This search goes through 10 crystals of space group P-4m2 to find a mean nearest-neighbour distance of 2.3818 Å, within 0.0200 Å. We calculate the mean nearest-neighbour distance with PBE+D3(BJ) in VASP 6.6.1 for one crystal at a time. We start from the mean atomic mass of each candidate, which the table gives:

```
candidate,mean atomic mass (u)
CdHgCl4,75.8
GaSbAs2,85.3
TiSO,32.0
CdHgI4,136.8
MgCl2,31.7
Al2SbAs,62.7
AlBN2,16.5
Zn2SeS,60.4
CuHgCl4,67.7
In2AsP,83.9
```

To choose among the candidates, the search uses what earlier results show for crystals of space group P-4m2, namely that a higher mean atomic mass mostly comes with a larger mean nearest-neighbour distance. The search starts with MgCl2, whose mean nearest-neighbour distance comes out as 2.3516 Å. The value falls short, so the search moves to a higher mean atomic mass. Zn2SeS, at 60.4 u, returns 2.3687 Å. So the search ends here, with the crystal it looks for.